The aim was to find the strain along [100] under uniaxial stress that brings the volume per atom of Sc2AlInN4 (Cmmm) to 11.34 Å³, within 0.01 Å³. The calculations used LAK in VASP 6.6.1. Only the settings -2, -1, 0, +1 and +2 % can be computed.

A first calculation at 0 % yielded 11.21 Å³. So far the result is too low. It is known that stretching a crystal usually gives it more volume. The search therefore moves to +2 %. There the value is 11.34 Å³. This lies within the tolerance of the target value. No further runs are needed.